### Finding the pressure that gives GeSb2S4 (I-4m2) a desired lattice parameter c

This section seeks the pressure at which GeSb2S4 (I-4m2) attains a lattice parameter c of 10.85 Å, to within 0.01 Å, using PBE as implemented in VASP 6.6.1. Calculations are available only at 0, 0.5, 1, 1.5 and 2 GPa, so the answer can be given only in terms of these settings.

The first run, at 0 GPa, gives 10.89 Å.

The present value is too high. Given that pressure usually shortens the lattice parameters, the appropriate step is towards 1 GPa, and the run at that setting returned 10.82 Å.

A linear estimate from the two latest runs gives about 0.57 GPa for the target, and the nearest available setting, 0.5 GPa, produces 10.85 Å.

This lies within the tolerance of the target, and the search therefore ends here.

All of the calculations mentioned in this section are gathered in the following table, which preserves the order in which they were made.

```
pressure (GPa)  c (Å)
0               10.89
1               10.82
0.5             10.85
```